Dependence of the lattice parameter c of Sc2GeTe3Se (Imm2) on share of Te replaced by S

The question was at which share of Te replaced by S the lattice parameter c of Sc2GeTe3Se (Imm2) comes to 11.41 Å, within 0.04 Å. We answered it with PET-OMAD-S calculations in UPET 0.3.1. The calculations are limited to 0, 33.3, 66.7 and 100 %.

The starting point was 100 %, which gave 10.38 Å. At the end of the range, the first run fell short of the target. This leaves only settings on one side as candidates. We therefore turn to 66.7 %. It gives 10.89 Å. Drawing a straight line through the last two results gives about 33 % for the target. The closest setting available, 33.3 %, gave 11.42 Å. This lies within the tolerance of the target value. No further runs are needed.